We seek the strain along [0001] under uniaxial stress at which Ru (hcp) has a Fermi velocity of 6.866 ×10⁵ m/s (tolerance 0.008 ×10⁵ m/s). The Fermi velocity is calculated with PBE, using CP2K. Only -2, -1, 0, +1 and +2 % may be used as settings for the runs.

Run 1 at 0 %: 6.795 ×10⁵ m/s. Too low, but the direction cannot be judged from one point. A second run at -2 % gives 6.889 ×10⁵ m/s. The target lies between the results at -2 % and 0 %, so we try -1 %, in between. It gives 6.847 ×10⁵ m/s. Between the neighbouring settings -2 % and -1 % the result passes 6.866 ×10⁵ m/s, but neither comes within the tolerance. The best available is -1 %, giving 6.847 ×10⁵ m/s. Drawing a straight line between the two results, the target would be reached at about -1.5 %.